### Mean nearest-neighbour distance across crystals that contain tungsten: searching for a target value

We have 12 crystals that contain tungsten and want the one whose mean nearest-neighbour distance is 1.80 Å, give or take 0.03 Å. Each candidate is calculated separately with PBE in CP2K. Here are the candidates with their mean atomic mass, which is known beforehand.

```
candidate  structure  mean atomic mass (u)
RbWP2F        P4/mmm                    70
WPN             P3m1                    76
Ta2Al9W         Fmmm                    66
TiW3            P2/m                   150
WMo             Imma                   140
NbVW2           P2/m                   128
Nb2VW3          Cmmm                   131
VW              Cmmm                   117
Re3W          P4/mmm                   186
ZnWO4          F-43m                    52
Ta3WC4         Pm-3m                    97
ZrW4C5         P-6m2                    89
```

A rule of thumb from earlier work on crystals that contain tungsten: where the mean atomic mass is higher, the mean nearest-neighbour distance is mostly larger. This guides the choice here.

1. For ZrW4C5, the first one tried, the mean nearest-neighbour distance is 2.20 Å.
2. Too high. A lower mean atomic mass should help, so ZnWO4 is next, with a mean atomic mass of 52 u, and it gives 1.80 Å.

So this crystal is the one, found after two runs.